Band gap of WMo2S6 (Cm) as a function of biaxial strain in the (001) plane

Target: a band gap of 1.450 eV (tolerance 0.030 eV) for WMo2S6 (Cm), adjusted through the biaxial strain in the (001) plane. Method: GFN1-xTB, tblite. Within this data set, the setting takes the values -1.5, 0, +1.5 and +3 % only.

At 0 %, the first calculation yields 1.202 eV. As the value is below the target and its dependence on the setting is not yet known, a further run was made at +1.5 %, yielding 0.970 eV. A linear estimate based on the last two runs gives about -1.6 %. Of the available settings, -1.5 % is closest. It yields 1.467 eV. This is within the tolerance, and the search ends after three runs.